Target: a refractive index of 2.366, within 0.040. The candidates are 14 crystals of space group I-42m. Their refractive index is calculated one by one with PBEsol in the unnamed code. The table below shows the band gap for each candidate. These values come from earlier calculations.

| candidate | band gap (eV) |
|---|---|
| BaNa2SiSe4 | 2.18 |
| Li2HgSiSe4 | 1.25 |
| K2AlInTe4 | 1.23 |
| BaSrZr2O6 | 3.54 |
| BeAl2SiN4 | 3.28 |
| Na3VO4 | 3.91 |
| K3TaO8 | 3.27 |
| Ca2AlAgS4 | 1.94 |
| Cs3NbO8 | 2.87 |
| BaZr2SnO6 | 2.64 |
| Mg2ZnHgS4 | 1.69 |
| Zn2GaAgS4 | 1.45 |
| K3NbO8 | 2.79 |
| BaNa2SiS4 | 2.84 |

Among crystals of space group I-42m, a larger band gap mostly goes with a lower refractive index. Earlier results show this. The choice of candidate follows from it. Li2HgSiSe4 is calculated first. Its refractive index is 2.638. The result is above the target. So a crystal with a larger band gap comes next: Ca2AlAgS4, at 1.94 eV. It yields 2.197. A linear estimate from the last two results points to a band gap near 1.68 eV. The closest candidate left is Mg2ZnHgS4, with 1.69 eV. Its result is 2.388. The match is found. The search ends here, after three runs.